Adjustment of biaxial strain in the (001) plane to reach a prescribed density for K4Na4SiGe3As8 (C2)

Sought is the biaxial strain in the (001) plane at which K4Na4SiGe3As8 (C2) has a density of 3.245 g/cm³, within 0.006 g/cm³. Calculations with PET-OMat-S in UPET are used. Only -3.6, -2.4, -1.2 and 0 % are supported as settings for new runs.

A first run is made at 0 %, giving 3.128 g/cm³. It is known that stretching a crystal usually lowers its density. With the current value too low, -1.2 % was therefore chosen next, and 3.167 g/cm³ was obtained. From a straight line through the last two results, the target is expected at about -3.6 %. The run at -3.6 %, the nearest possible, gives 3.244 g/cm³. This result lies within the tolerance of the target value, so no further runs were made.